## The share of S replaced by Se at which HfS2 (single layer) reaches a desired band gap

This search asks which share of S replaced by Se gives HfS2 (single layer) a band gap of 1.98 eV, to within 0.02 eV. Each step is an HSE06@PBE calculation in GPAW. A prior relaxation with PBEsol fixes the crystal structures used here. Only the settings 0, 16.7, 83.3 and 100 % are available for calculation.

Starting at 83.3 %, we get 1.71 eV. That is too low, and one run does not show which way to go, so we try 100 %. It gives 1.65 eV. Wrong direction. We switch to the other side with 0 % and obtain 2.06 eV. Fitting a straight line to the last two runs, we expect the target at about 20 %. The run at 16.7 %, the nearest setting, returns 1.98 eV. That is within the tolerance, so the search stops here.